Searching crystals of space group I-42m for a given formation energy

Goal: find, among 10 crystals of space group I-42m, a crystal with a formation energy of −2.4739 eV/atom, within 0.0800 eV/atom. We run rev-vdW-DF2 in VASP on one candidate at a time. Here is the volume per atom of each candidate, from earlier calculations:

| candidate | volume per atom (Å³) |
|---|---|
| Cu2WS4 | 21.13 |
| CdCu2GeTe4 | 28.98 |
| Cu2HgPbTe4 | 31.42 |
| ZnCu2GeS4 | 18.87 |
| Si3GeO8 | 10.97 |
| Si3GeS8 | 21.13 |
| Cu2HgSnTe4 | 30.58 |
| WSi2GeO8 | 12.37 |
| TiZnCu2S4 | 18.96 |
| ZnGa2S4 | 20.66 |

For crystals of space group I-42m, a larger volume per atom has mostly gone with a higher formation energy in earlier results, so that's a useful guide here.

1. Starting with TiZnCu2S4, the result is −0.8453 eV/atom.
2. Too high. Next is Si3GeO8, whose volume per atom is smaller at 10.97 Å³, and it gives −2.4324 eV/atom.

That's within the tolerance of the target, so we have found our crystal.